### The shear strain between [110] and [001] at which MgSe (rock salt) attains a chosen band gap

The aim here is to find the shear strain between [110] and [001] at which MgSe (rock salt) has a band gap of 2.69 eV to within 0.01 eV. We address this with mBJ in VASP. Before the calculations reported here, each structure was relaxed with PBEsol. Runs are available at 0, +1.8, +3.6 and +5.4 % and at no other settings.

The first run, at 0 %, gives 2.78 eV. Because the first run was already at a limit of the range and came out too high, the remaining choices all fall on one side. +1.8 % was next in line and produced 2.69 eV. This is close enough to 2.69 eV to satisfy the tolerance, and the search stops at this point.